# Looking through crystals of three elements for a given effective electron mass

The question is which of 14 crystals of three elements has an effective electron mass of 1.034 mₑ, within 0.030 mₑ. The effective electron mass is calculated for one candidate at a time with PBE in Quantum ESPRESSO 7.5.

The following table shows the band gap of the candidates, as obtained in earlier calculations.

<table>
<tr><th>candidate</th><th>band gap (eV)</th></tr>
<tr><td>Cs3KBr4 (Im-3m)</td><td>3.92</td></tr>
<tr><td>Zn2Ga2O5 (P6_3/mmc)</td><td>1.05</td></tr>
<tr><td>LiBiO3 (R-3)</td><td>1.16</td></tr>
<tr><td>NbBiO5 (Cc)</td><td>0.70</td></tr>
<tr><td>Ge2TeS (Cm)</td><td>0.68</td></tr>
<tr><td>Zr2SnN4 (Imma)</td><td>1.26</td></tr>
<tr><td>SnSiO4 (C222_1)</td><td>2.96</td></tr>
<tr><td>Hf3Ge3N8 (R3)</td><td>1.12</td></tr>
<tr><td>BaTiO3 (I4/m)</td><td>2.65</td></tr>
<tr><td>Si2CN4 (Aea2)</td><td>4.37</td></tr>
<tr><td>Ti3Sn3N8 (P-6)</td><td>1.47</td></tr>
<tr><td>ZrSi2O6 (C2)</td><td>5.18</td></tr>
<tr><td>Si3GeO8 (Cmmm)</td><td>3.60</td></tr>
<tr><td>AlBiO3 (R-3c)</td><td>2.52</td></tr>
</table>

Earlier results for crystals of three elements show that those with a larger band gap mostly have a larger effective electron mass. This guides the choice of the next candidate.

1. First candidate: AlBiO3, with an effective electron mass of 0.470 mₑ.
2. That is too low, so the next candidate should have a larger band gap: Si3GeO8, with 3.60 eV. It gives 0.406 mₑ.
3. The result for Si3GeO8 goes against the guide, so band gap cannot be the only factor. The search continues from here. Since the value is too low, a larger band gap is needed. Si2CN4 has 4.37 eV and gives 1.052 mₑ.

The search is complete after three runs, since this crystal is the one that was looked for.